Aim: to find the biaxial strain in the (001) plane at which the net spin moment per atom of Mn2AlAu (Pmmm) reaches 1.452 μB, within 0.004 μB. Method: PBEsol calculations in VASP. No setting other than -1.5, -0.75, 0, +0.75 and +1.5 % can be used in the runs.

Run 1, at 0 %, gives 1.487 μB. The result lies above the target. A single run cannot indicate the direction of change, so a second is made at +0.75 %, returning 1.508 μB. The last two runs, joined by a straight line, place the target at about -1.25 %. At -1.5 %, the nearest setting available, the result is 1.450 μB. The result agrees with the target of 1.452 μB to within the tolerance, so the search is complete after three runs.